**Adjusting the biaxial strain in the (001) plane to reach a target strain normal to the plane in Al3InO6 (Cm)**

The task was to determine the biaxial strain in the (001) plane that brings the strain normal to the plane of Al3InO6 (Cm) to 0.6 % within 0.1 %. I used PBE in the unnamed code for this. Please keep in mind that the runs are restricted to -1, -0.5, +0.5 and +1 %.

A first run at +1 % gave a value of -0.5 %.

With the result too low, I relied on the fact that a crystal that is stretched in a plane usually gets thinner across it. That points towards +0.5 %, which gave -0.3 %.

Since the last step helped but did not go far enough, I continued to -1 %, which gave 0.6 %.

With this result the target is met within the tolerance, after three runs.